### CdAs2O6 (P-31m): adjusting biaxial strain in the (0001) plane to obtain a required density

The aim is to find the biaxial strain in the (0001) plane at which CdAs2O6 (P-31m) attains a density of 5.833 g/cm³ (tolerance 0.010 g/cm³). Calculations with PBEsol in VASP are used to answer this. The admissible settings are limited to -1.5, -0.75, 0, +0.75 and +1.5 %.

Starting at 0 %, the value obtained is 5.900 g/cm³.

At this stage the result is too high. It is known that stretching a crystal usually lowers its density. The search therefore moves to +1.5 %, where the value is 5.803 g/cm³.

On a linear estimate from the last two runs, about +1.04 % is required. The run at +0.75 %, closest to this, gives 5.852 g/cm³.

The results for the adjacent settings +0.75 % and +1.5 % enclose the target of 5.833 g/cm³, yet both lie outside the tolerance. The search thus ends without a match. The better of the two is +0.75 %, at 5.852 g/cm³. Linear interpolation between the results indicates a crossing at about +1.04 %.